## Tuning CoPt (R-3m) to a set lattice parameter a through the share of Co replaced by Zn

Target: a lattice parameter a of 2.6745 Å for CoPt (R-3m), within 0.0008 Å. The share of Co replaced by Zn is varied. Runs use PBEsol in VASP. Runs are available only at 0, 6.25, 12.5 and 25 %.

Starting at 0 % gives 2.6677 Å. The first run sat at an extreme setting and came out too low. That leaves settings on one side only. 12.5 % is next. It gives 2.6748 Å. That is close enough to 2.6745 Å. Search done after two runs. An interpolation between the runs puts exactly 2.6745 Å at about 11.97 %.